For InCuO2 (P6_3/mmc), we seek the biaxial strain in the (0001) plane giving a volume per atom of 13.754 Å³, with a tolerance of 0.030 Å³, from r2SCAN+D3(BJ) calculations carried out in the unnamed code. Calculations are available only at 0, +1.2, +2.4 and +3.6 %.

The calculation at +2.4 %, the starting point, gives 13.978 Å³. The value so far is too high. Since stretching a crystal usually gives it more volume, the next run used +1.2 %, which gave 13.757 Å³. The result meets the target of 13.754 Å³ within the tolerance, ending the search after two runs.